Using rigid-ion Morse in LAMMPS 22 Jul 2025, we look for the biaxial strain in the (001) plane that brings the volume per atom of Ba2TiSnO6 (P4/mmm) to 13.871 Å³, within 0.040 Å³. We restrict the search to 0, +1.5, +3 and +4.5 %, since these are the only settings at which a run is possible.

We start with 0 % and obtain 13.415 Å³.

The last value is too low, and stretching a crystal usually gives it more volume. So we step to +3 %, where the calculation returns 13.879 Å³.

This result meets the target within the tolerance, and the search ends.